# Searching crystals of four elements for a target volume per atom

Among 11 crystals of four elements, I want one whose volume per atom is 10.569 Å³, within 0.800 Å³. I run PBEsol in VASP 6.6.1, one candidate after another.

Each candidate with its known mean atomic mass:

| candidate | structure | mean atomic mass (u) |
|---|---|---|
| Ti4Ni4Si3Ge | Pm | 48.59 |
| AlGaBiSb | P3m1 | 106.86 |
| LuMgScGe2 | Cmmm | 77.90 |
| Ba3VRhO7 | I4mm | 56.49 |
| TaVBe2C2 | P-6m2 | 45.66 |
| Co2NiSn2S2 | C2/m | 68.30 |
| Mg5CdTe5Se | Cm | 79.24 |
| TiAl3Ni3Mo | R3m | 50.11 |
| Co2Pd2Si5Ge | P4mm | 54.38 |
| HfTlCu3Se4 | P-43m | 98.82 |
| TiTaSn2O6 | Pmm2 | 56.22 |

I rely on a trend seen in earlier results for crystals of four elements: a higher mean atomic mass usually means a larger volume per atom. I begin with TaVBe2C2 and get a volume per atom of 8.501 Å³. That is below the target. Next is TiAl3Ni3Mo, with a higher mean atomic mass of 50.11 u. Result: 13.080 Å³. The last two results, joined by a straight line, point to a mean atomic mass of about 47.67 u. I pick Ti4Ni4Si3Ge, at 48.59 u, and get 12.985 Å³. I found no match. From the results so far and the rule behind the search, the crystal I want should have a mean atomic mass between 45.66 u and 48.59 u, but none of the untried candidates falls in that range. The closest was TaVBe2C2, at 8.501 Å³.